**Strain normal to the plane of Ti2AlC (P6_3/mmc) as a function of biaxial strain in the (0001) plane**

This section determines, by CHGNet 0.3.0 calculations in the chgnet package, the biaxial strain in the (0001) plane that brings the strain normal to the plane of Ti2AlC (P6_3/mmc) to -0.820 % within 0.200 %. Runs can be performed at -2, -1, +1 and +2 %, and at no other setting.

A first calculation at +2 % returns -1.821 %. The current result is too low, and a crystal that is stretched in a plane usually gets thinner across it. The search therefore moves to +1 %. Result: -0.901 %. The deviation from -0.820 % is within the tolerance. The search is complete after two runs.